I wanted the share of P replaced by Sb at which GaP (wurtzite) has a lattice parameter a of 3.99 Å, to within 0.02 Å. To find it, I ran PBEsol in VASP. Runs are possible at 0, 25, 50, 87.5 and 100 % and at no other settings.

I began with 0 % and got 3.83 Å. The next run uses 50 % and gives 4.06 Å. I chose it because the first run, made at the extreme setting, gave a result that was too low, so only settings on one side were left. By a straight line through the two latest results the target lies at about 35 %. At 25 %, the closest available, I get 3.95 Å. Result of the search: no setting fits. 3.99 Å falls between the results for the neighbouring settings 25 % and 50 %, outside the tolerance of both. Closest is 25 % (3.95 Å). A straight line through the two results crosses the target at about 34 %.

I have put every run from the steps above into the following table, in the order they were made.

| share replaced (%) | a (Å) |
|---|---|
| 0 | 3.83 |
| 50 | 4.06 |
| 25 | 3.95 |